**Finding the pressure that gives Sr2HfSnO6 (Fm-3m) a chosen mean nearest-neighbour distance**

We look for the pressure at which the mean nearest-neighbour distance of Sr2HfSnO6 (Fm-3m) reaches 2.200 Å within 0.001 Å, and answer this with r2SCAN calculations in VASP. Calculations are possible at 0, 2, 4 and 6 GPa and at no intermediate or further settings.

At 0 GPa, the first run yields 2.208 Å. So far the result is too high, and pressure usually brings the atoms closer together. The search therefore continues with 4 GPa and obtains 2.192 Å. A straight line through the last two runs reaches the target at about 2.0 GPa. The nearest available setting is 2 GPa, and it gives 2.200 Å. This lies within the tolerance of the target, so the search ends.